Which thickness of a film with (100) faces gives MgMnGe (P4/nmm) a surface energy of 1.45 J/m², within 0.01 J/m², is the question here, and calculations with PBEsol in Quantum ESPRESSO settle it. We restrict the runs to 3.8, 5.7, 7.7 and 9.6 Å, and no intermediate settings are computed.

The search starts at 7.7 Å, where the result is 1.50 J/m². The value lies above the target. One run alone does not reveal the direction, so we try 3.8 Å next and obtain 1.44 J/m². This is within the tolerance of the target value, so the search ends.